The task is to find which of 14 crystals of space group I4/mmm that contain chlorine has a formation energy of -1.683 eV/atom, within 0.030 eV/atom. For this, the formation energy of one candidate after another is calculated with r2SCAN, using the unnamed plane-wave code. The mean nearest-neighbour distance of each candidate is known from earlier calculations and is listed in the following table.

| candidate | mean nearest-neighbour distance (Å) |
|---|---|
| HgPb2Cl6 | 2.74 |
| CdPb2Cl6 | 2.73 |
| ZnPb2Cl6 | 2.66 |
| Cs3KI2Cl2 | 3.53 |
| CsK3I2Cl2 | 3.42 |
| CaPb2Cl6 | 2.76 |
| Li5BrCl4 | 2.53 |
| Na4MgTe2Cl2 | 2.77 |
| Cd3Cl4F2 | 2.34 |
| K2Na3Cl5 | 2.82 |
| K4Na2MnCl8 | 2.81 |
| SrPb2Cl6 | 2.78 |
| Ba2Fe2Se2Cl2O | 2.69 |
| Na5BrCl4 | 2.79 |

For crystals of space group I4/mmm that contain chlorine, the mean nearest-neighbour distance and the formation energy have mostly moved in opposite directions in earlier results: a larger mean nearest-neighbour distance went with a lower formation energy. The next candidate is chosen on this basis.

To begin with, the formation energy of Na4MgTe2Cl2 is calculated. It is -1.395 eV/atom.

This result is too high, so a crystal with a larger mean nearest-neighbour distance is chosen next: K2Na3Cl5, whose mean nearest-neighbour distance is 2.82 Å. It gives -2.117 eV/atom.

The value is too low. The next candidate is therefore Na5BrCl4, whose mean nearest-neighbour distance of 2.79 Å is smaller, and -2.050 eV/atom is found for it.

This result is too low, so a crystal with a smaller mean nearest-neighbour distance is chosen next: SrPb2Cl6, whose mean nearest-neighbour distance is 2.78 Å. It gives -1.696 eV/atom.

This crystal is therefore the one that was looked for, and the search is complete.